The question is which of 11 crystals of space group F-43m that contain tin has a mean nearest-neighbour distance of 2.895 Å, within 0.020 Å. I calculate the mean nearest-neighbour distance with PET-OMat-S in UPET, one candidate at a time. The table below gives the known mean atomic mass of each candidate.

```
candidate  mean atomic mass (u)
LiMgPdSn                  64.09
Ni2AuSn                  108.27
Li2AuSn                   82.39
Li2CuSn                   49.03
CoAg2Sn                   98.35
Li2AgSn                   60.12
CsRbSnI6                 122.05
SnSiO4                    35.13
NbNi4Sn                   74.40
LiInAuSn                 109.36
LiAgAuSn                 107.62
```

I picked the candidate using earlier results for crystals of space group F-43m that contain tin, where the mean nearest-neighbour distance is mostly larger when the mean atomic mass is higher.

The first calculation, for LiInAuSn, gives a mean nearest-neighbour distance of 3.014 Å. Since the result is above the target, I picked a crystal with a lower mean atomic mass: CoAg2Sn, at 98.35 u. It gives 2.808 Å. A straight line through the last two results puts the target at a mean atomic mass of about 103.00 u. Of the remaining candidates, LiAgAuSn comes nearest (107.62 u), and it gives 2.885 Å. This is the crystal I was looking for, so the search ends here.